Let's find which pressure brings the density of Zr2HfNbO8 (R-3m) to 7.49 g/cm³, within 0.01 g/cm³. The calculations use PET-OMat-S in UPET. The set of possible runs is limited to 0, 2.5, 5 and 7.5 GPa.

At 0 GPa, the first calculation comes out at 7.34 g/cm³. The current value is too low. It is known that pressure raises the density. Following that, the next setting is 2.5 GPa, with a result of 7.42 g/cm³. A linear estimate from the last two points puts the target near 4.7 GPa. So we go to 5 GPa, the closest available setting, and get 7.49 g/cm³. Since this is within the tolerance of the target value, there is no need for another run.